### Searching crystals of space group P3 for a given formation energy

Among 13 crystals of space group P3, the goal is a formation energy of −0.864 eV/atom, within 0.080 eV/atom. Candidates are calculated individually with PBEsol using VASP.

The mean nearest-neighbour distance values below come from earlier calculations, one for each candidate.

| candidate | mean nearest-neighbour distance (Å) |
|---|---|
| Ta3Nb3C2N | 2.156 |
| Al2Ga3InAsN5 | 1.990 |
| Si6Ge2Sn3C | 2.249 |
| Mg6TeSeS4 | 2.478 |
| ZrSi2GeO8 | 1.659 |
| Sc2AlGa3PN5 | 1.993 |
| Pd6Si2Ge | 2.467 |
| Na6SO5 | 1.950 |
| Si3SnO8 | 1.643 |
| Na2PClO8 | 1.612 |
| Ta3W2MoN6 | 2.055 |
| WSiGe2O8 | 1.714 |
| Ba2SrSi6N2O12 | 1.772 |

Among crystals of space group P3, the earlier results show a trend: a larger mean nearest-neighbour distance mostly comes with a higher formation energy. This tells us where to look.

1. First up is Na6SO5, and its formation energy is −1.069 eV/atom.
2. That is too low, so the next candidate should have a larger mean nearest-neighbour distance: Sc2AlGa3PN5, with 1.993 Å. It gives −1.042 eV/atom.
3. That falls short, so the next candidate is Ta3Nb3C2N, with a larger mean nearest-neighbour distance of 2.156 Å. Its result is −0.773 eV/atom.
4. Fitting a straight line to the last two results suggests a mean nearest-neighbour distance of about 2.101 Å. Among the remaining candidates, Ta3W2MoN6 (2.055 Å) is nearest, and it gives −0.864 eV/atom.

With this result the crystal counts as a match for −0.864 eV/atom, and no further candidates need to be checked.